## Searching crystals of space group R3m for a target effective hole mass

Among 9 crystals of space group R3m, which one has an effective hole mass of 0.7 mₑ, within 0.1 mₑ? We calculate the effective hole mass one candidate at a time with PBE in CP2K. All crystal structures had been relaxed with LDA before these calculations were run. Earlier calculations provide the band gap for all of the candidates, collected in this table:

| candidate | band gap (eV) |
|---|---|
| YSc2In2N5 | 0.70 |
| MgZn3CdS5 | 1.82 |
| Zn3Cd2Se2S3 | 1.22 |
| Al2Ga3As2P3 | 1.30 |
| Cs2In2Br3F3 | 2.39 |
| TiSi3O8 | 4.31 |
| Hf2AgIrSn2 | 0.79 |
| Al5SbAs3P | 0.40 |
| ScZnAlO4 | 3.42 |

For crystals of space group R3m, earlier results show that the band gap and the effective hole mass mostly rise together, with a larger band gap going along with a larger effective hole mass, and that guides the search.

The first calculation is for Cs2In2Br3F3, and the result is 1.3 mₑ. The result is too high, so a crystal with a smaller band gap comes next: Zn3Cd2Se2S3, with a band gap of 1.22 eV. It gives 0.3 mₑ. A straight line through the last two results puts the target at a band gap of about 1.69 eV. Among the candidates left, MgZn3CdS5 comes nearest with 1.82 eV, and it gives 0.5 mₑ. We were aiming for 0.7 mₑ, and combining everything computed so far with the rule we searched by, the wanted crystal should have a band gap between 1.82 eV and 2.39 eV. The trouble is that no untried candidate lies in that range. Across three runs, the closest value was 0.5 mₑ, for MgZn3CdS5.